The task is to find, among 10 crystals with the half-Heusler structure, a crystal whose band gap is 0.524 eV, with a tolerance of 0.050 eV. Each candidate is calculated in turn using G0W0@PBE in VASP. Before these calculations, the structures were relaxed with r2SCAN.

The candidates, with their known mean atomic mass, are listed in the following table.

```
candidate  mean atomic mass (u)
ZrTeO                        78
RbAgSe                       91
ZrSeO                        62
YPtSb                       135
YPdSb                       106
ZrSO                         46
YNiSb                        90
TiCoSb                       76
RbLiSe                       57
NbFeSb                       90
```

Earlier results for crystals with the half-Heusler structure show that those with a higher mean atomic mass mostly have a smaller band gap. This guides the choice of the next candidate.

The first candidate is YPtSb, whose band gap comes out as 0.452 eV.

The result is below the target. We therefore move to a lower mean atomic mass and take YPdSb (106 u), which gives 0.511 eV.

That matches the target, 0.524 eV, and the search ends here.